For CsCl (rock salt), the minimum direct gap should reach 4.806 eV, within 0.002 eV. The task is to find the thickness of a film with (001) faces at which this happens. Each run is a PBEsol+D3(BJ) calculation in GPAW. We were limited to runs at 3.4, 6.9, 10.3 and 13.8 Å.

A first run is made at 3.4 Å. It gives 4.555 eV. The first result, taken at the outermost setting, was under the target. The search can only move one way from there, so 6.9 Å followed, giving 4.762 eV. The value moved toward the target, but it did not reach it. So I went further, to 10.3 Å. The result is 4.802 eV. The last change helped, but the target is still not met. The next setting, 13.8 Å, goes further in the same direction. It gives 4.807 eV. This is within the tolerance. The search is complete.